**Adjustment of biaxial strain in the (100) plane to reach the required volume per atom of In2CdSe4 (I-4)**

At which biaxial strain in the (100) plane does the volume per atom of In2CdSe4 (I-4) come to 30.2 Å³, within 0.1 Å³? Calculations with PBE in Quantum ESPRESSO 7.5 answer this. The accessible settings are limited to 0, +1.2, +2.4 and +3.6 %.

The first run, at +2.4 %, gives 30.8 Å³. Stretching a crystal usually gives it more volume. With the value too high, this points to +1.2 % as the next setting. Result: 30.5 Å³. The last two runs, joined by a straight line, give an estimate of about 0.0 %. The next run is at 0 %, the nearest setting available, and gives 30.2 Å³. This satisfies the tolerance, so no further runs are needed. Total: three runs.